Biaxial strain in the (0001) plane required for a target volume per atom of LiAg5F6 (P-3m1)

Calculations with PBE in VASP 6.6.1 determine the biaxial strain in the (0001) plane at which the volume per atom of LiAg5F6 (P-3m1) comes to 13.498 Å³, within 0.020 Å³. Settings other than -3, -2, -1 and 0 % are not available.

First run: -1 %, with 13.669 Å³. The current value is too high. It is known that stretching a crystal usually gives it more volume, so the search moves to -3 % and obtains 13.336 Å³. A straight line through the last two runs reaches the target at about -2.0 %. The nearest available setting, -2 %, gives 13.505 Å³. This meets the target within the tolerance, and no further runs are needed.

The runs are given below in the sequence in which they were performed.

| strain (%) | volume per atom (Å³) |
|---|---|
| -1 | 13.669 |
| -3 | 13.336 |
| -2 | 13.505 |